The thickness of a film with (11-20) faces is sought at which Mg2Hg2SeS3 (R3m) has an electron affinity of 4.17 eV, to within 0.04 eV. The electron affinity is calculated with PBE using the unnamed code. Calculations are available only at the following settings: 4.2, 6.3, 8.4 and 10.5 Å.

A first calculation at 8.4 Å gives 4.44 eV.

Being too high, and with the direction not yet known from one run, the result calls for a second run at 6.3 Å. This gives 4.19 eV.

The result agrees with the target of 4.17 eV within the tolerance, so no further runs were made.